**Setting the transverse strain of Ge (diamond) by strain along [001] under uniaxial stress**

The aim is to find the strain along [001] under uniaxial stress at which Ge (diamond) has a transverse strain of 0.29 % within 0.05 %, using PET-OMat-S calculations in UPET. Runs are available only at -2, -1, +1 and +2 %.

At +1 %, the starting point, the result is -0.26 %. Because a crystal that is stretched in one direction usually shrinks across it, a value that is too low calls for a move toward -1 %. That run gives 0.28 %. The search is complete after two runs, since this value is within the tolerance.